# Locating a crystal with a given shear modulus among crystals of the Cu3Au type

We search 14 crystals of the Cu3Au type for a shear modulus of 37.35 GPa, with a tolerance of 2.00 GPa, calculating one candidate at a time with SevenNet-0 in SevenNet. Earlier calculations give the mean nearest-neighbour distance of each candidate, as listed in the table below.

\begin{tabular}{lr}
\hline
candidate & mean nearest-neighbour distance (Å) \\
\hline
YPb3 & 3.46 \\
Fe3Pt & 2.64 \\
Pd3Pt & 2.80 \\
FeNi3 & 2.50 \\
ThPt3 & 3.00 \\
MnAl3 & 2.71 \\
ScPt3 & 2.83 \\
FePd3 & 2.76 \\
NbZn3 & 2.79 \\
Ag3W & 2.92 \\
Co3Rh & 2.54 \\
CrAu3 & 2.91 \\
ZrZn3 & 2.88 \\
FePt3 & 2.74 \\
\hline
\end{tabular}

Among crystals of the Cu3Au type, a larger mean nearest-neighbour distance has mostly gone with a lower shear modulus in earlier results. This helps us decide which candidate to try.

The first candidate is Pd3Pt, whose shear modulus comes out at 46.37 GPa. To bring the value down, we pick a crystal with a larger mean nearest-neighbour distance: Ag3W, at 2.92 Å. This gives 33.23 GPa. A linear estimate from the last two results suggests a mean nearest-neighbour distance of about 2.88 Å. Among those left, ZrZn3 is nearest, with 2.88 Å. Its result is 37.44 GPa. ZrZn3 meets the target with 37.44 GPa, after three runs.